# Finding the biaxial strain in the (10-10) plane that gives ZnS (P6_3mc) a chosen volume per atom

The aim is to set the biaxial strain in the (10-10) plane so that ZnS (P6_3mc) reaches a volume per atom of 18.725 Å³, to within 0.040 Å³. Calculations with PBEsol in VASP are used for this. The available settings are -3.6, -2.4, -1.2 and 0 %. No others can be run.

At 0 %, the starting point, the value is 19.237 Å³. So far the value is too high. Since stretching a crystal usually gives it more volume, the search moves to −2.4 %. The result is 18.711 Å³. The result falls within the tolerance. No further runs are needed.